Among 11 crystals that contain carbon, I look for one whose density is 13.6 g/cm³ within 0.2 g/cm³. Each candidate gets its own HSE06 calculation in the unnamed plane-wave code.

The candidates and their known mean atomic mass are as follows.

```
candidate	mean atomic mass (u)
Li2SeC2SN2 (Pm)	22
Zr5C2N3 (P-6m2)	52
SiGe2SnC4 (I2_12_12_1)	43
ZnCN2 (I-42d)	26
Hf4CN3 (Cmmm)	96
Zn2Ni6C (Fm-3m)	55
TiTaNb2C4 (P3m1)	58
Nb2GaC (R-3m)	67
TiV2C (Cmcm)	40
Zr2Nb2CN3 (P4mm)	53
YGaCO (P6_3mc)	47
```

In earlier results for crystals that contain carbon, the density was mostly higher when the mean atomic mass was higher. This guides the search.

1. I start with ZnCN2, which gives 3.3 g/cm³.
2. That is too low, so I take a crystal with a higher mean atomic mass next: Hf4CN3, whose mean atomic mass is 96 u. It gives 13.5 g/cm³.

This crystal meets the target, and I end the search.